I looked for a crystal among 13 crystals that contain carbon with a shear modulus of 129.2 GPa within 4.0 GPa, calculating one candidate at a time with SevenNet-l3i5 in SevenNet.

For each candidate, the formation energy is known from previous calculations:

```
candidate          formation energy (eV/atom)
Nb2WCN2 (P-6m2)                         -0.44
HfNbCN (C2)                             -1.12
Si3GeC2 (Cm)                             0.13
Hf7NbC4 (R3m)                           -0.72
TiWC (P3m1)                             -0.50
Ta3NbC4 (P2/c)                          -0.61
HfTaC2 (P4/mmm)                         -0.84
TaNb2CN2 (P-6m2)                        -0.76
Hf4TiCN4 (R3m)                          -1.64
Ti3V3Si2C4 (P3m1)                       -0.75
HfNb2C3 (P-3m1)                         -0.71
NbVC2 (P-6m2)                           -0.25
TiTa2V5C4 (P3m1)                        -0.51
```

Among crystals that contain carbon, a higher formation energy has mostly gone with a lower shear modulus in earlier results. That guided the choice here.

The search begins with Hf7NbC4, whose shear modulus is 53.8 GPa.

The value is too low, so a lower formation energy is needed. Hf4TiCN4, at -1.64 eV/atom, gives 128.3 GPa.

This is the crystal I was looking for, so the search ends here.